## Searching films with (010) faces for a chosen ionisation energy

Our target is an ionisation energy of 3.00 eV, with a tolerance of 0.20 eV, somewhere among 13 films with (010) faces. We calculate the candidates one by one with PBEsol in SIESTA 5.4.2. Before these calculations, the structures had been relaxed with PBE.

The following table gives the band gap for each candidate, as obtained in earlier calculations.

```
candidate        crystal structure    film  band gap (eV)
YTaO4(010)                    C2/c  11.1 Å          3.592
TaNbO5(010)                     Cm   3.9 Å          2.604
TiSiO4(010)                   Cmmm  12.7 Å          1.056
YSc2N3(010)                   Immm   4.7 Å          0.431
Ge2BiSbTe5(010)                 Cm  12.3 Å          0.667
HfSiO4(010)                   Cmmm   9.8 Å          0.994
AlIn4SbP4(010)                  Cm   8.4 Å          1.267
Sc2TiSiO7(010)                  Cm   8.8 Å          3.785
Sc2GaN3(010)                  Immm   9.0 Å          0.897
Ga3InAs4(010)                   Cm  10.4 Å          1.011
Li2ZrO3(010)                  C2/c   9.1 Å          2.978
TiO2(010)                     Pbca  13.9 Å          2.195
YSc2AlN4(010)                 C2/m   8.0 Å          0.890
```

Among films with (010) faces, a larger band gap has mostly gone with a higher ionisation energy in earlier results, and the search uses this to choose the next candidate. We start with YTaO4(010), which gives 6.97 eV. That is too high, so the next candidate has a smaller band gap: Ge2BiSbTe5(010), with 0.667 eV. It gives 4.74 eV. The target lies below this result, so the search continues with YSc2N3(010), which has a smaller band gap of 0.431 eV. It yields 2.93 eV. This crystal therefore meets the target of 3.00 eV, and the search is complete after three runs.